We had 12 crystals of space group Cmmm that contain oxygen and wanted one with a volume per atom of 14.09 Å³, give or take 0.20 Å³. Each candidate took its own MACE-MPA-0 calculation in MACE 0.3.16, one after the other.

The mean atomic mass of every candidate was already known and was listed as follows.

| candidate | mean atomic mass (u) |
|---|---|
| InAsO4 | 42.29 |
| ZrSiGe2O8 | 32.71 |
| TaSbO4 | 61.12 |
| BiPSe2O2 | 71.65 |
| LaTaO4 | 63.98 |
| LiNb2O5 | 34.09 |
| BaSr2Ti3O9 | 40.01 |
| TiNb3O8 | 37.88 |
| Zr3GeO8 | 39.52 |
| NbSO | 46.99 |
| Ba3Zr2HfO9 | 61.13 |
| TaBiO4 | 75.65 |

For crystals of space group Cmmm that contain oxygen, earlier results suggested that when the mean atomic mass was higher, the volume per atom was mostly larger too. That steered the choice.

The search began with LaTaO4, at 14.99 Å³. It was too high, so we went for a crystal with a lower mean atomic mass. That was TaSbO4, at 61.12 u, and it came out at 14.09 Å³. That matched the target of 14.09 Å³, and the search ended after two runs.